Selecting among crystals that contain tin a crystal with a chosen volume per atom

Our question is which of 13 crystals that contain tin has a volume per atom equal to 11.101 Å³, within a tolerance of 0.800 Å³. We answer it by calculating one candidate at a time, with PET-OMat-S in UPET 0.3.1. We already know the mean atomic mass of all candidates. It is listed below.

| candidate | structure | mean atomic mass (u) |
|---|---|---|
| Si8Ge3Sn | Cm | 47 |
| Mg8SiGe2Sn | I4/mmm | 41 |
| SiGe4SnN8 | R3m | 39 |
| MnAl2FeSn2 | P-4m2 | 67 |
| Hf3SnO8 | P-43m | 65 |
| ZnHgSnTe3 | Imm2 | 128 |
| MgSnTeS | P4/mmm | 76 |
| PdSnSb2 | R3m | 117 |
| Ge5SnN8 | I-4 | 42 |
| Hf3SnC4 | P-43m | 88 |
| Si2Ge3Sn | I-4m2 | 65 |
| Y2AlSi2Sn | C2/m | 63 |
| SnPbO3 | cubic perovskite | 75 |

Earlier results for crystals that contain tin show that those with a higher mean atomic mass mostly have a larger volume per atom. We use this trend to guide our choice.

1. Our starting candidate is ZnHgSnTe3, whose volume per atom is found to be 37.246 Å³.
2. Since the value is too high, the next candidate should have a lower mean atomic mass. We take SiGe4SnN8 (39 u) and find 10.480 Å³.

This crystal meets the target within the tolerance, which concludes the search.